Screening crystals that contain iodine by Fermi velocity

Among 8 crystals that contain iodine, the search looks for a Fermi velocity of 4.24 ×10⁵ m/s, within 0.05 ×10⁵ m/s. Each candidate receives its own calculation with PBE in SIESTA 5.4.2.

Each candidate already has a calculated mean nearest-neighbour distance from earlier work, listed here:

<table>
<tr><th>candidate</th><th>structure</th><th>mean nearest-neighbour distance (Å)</th></tr>
<tr><td>NiAgAsI</td><td>R3m</td><td>2.5890</td></tr>
<tr><td>CoPtAsI</td><td>P3m1</td><td>2.5351</td></tr>
<tr><td>CuPtAsI</td><td>P3m1</td><td>2.5981</td></tr>
<tr><td>MgCuPI</td><td>P4/mmm</td><td>2.7687</td></tr>
<tr><td>Co2PI</td><td>P-6m2</td><td>2.4190</td></tr>
<tr><td>NiPtAsI</td><td>P3m1</td><td>2.5712</td></tr>
<tr><td>LuI2</td><td>fluorite</td><td>3.2285</td></tr>
<tr><td>PdPtAsI</td><td>P3m1</td><td>2.7050</td></tr>
</table>

Earlier results for crystals that contain iodine show that those with a larger mean nearest-neighbour distance mostly have a higher Fermi velocity. This guides the choice of candidates.

MgCuPI comes first and gives 4.08 ×10⁵ m/s.

That is too low, so the next candidate has a larger mean nearest-neighbour distance: LuI2, with a mean nearest-neighbour distance of 3.2285 Å. It gives 4.23 ×10⁵ m/s.

This crystal is the one the search looks for, so the search stops here.